**Finding the biaxial strain in the (100) plane that gives SnSeS (P2_1/m) a chosen density**

Goal: a density of 5.34 g/cm³ for SnSeS (P2_1/m), within 0.01 g/cm³, by choosing the biaxial strain in the (100) plane. Method: PBE+D3(BJ), run in VASP. Only the settings -1.6, -0.8, 0, +0.8 and +1.6 % are open to us.

First run: at 0 %, the result is 5.28 g/cm³.

So far the value is too low. We know that stretching a crystal usually lowers its density. The search therefore moves to -1.6 %. The result is 5.37 g/cm³.

The last two runs define a straight line. That line hits the target at roughly -1.07 %. The run at -0.8 %, the nearest setting, gives 5.32 g/cm³.

The search ends without a match. Settings -1.6 % and -0.8 % sit next to each other. Their results enclose 5.34 g/cm³. Neither is close enough. The best run is -0.8 %, giving 5.32 g/cm³. A linear estimate places the target at about -1.12 %.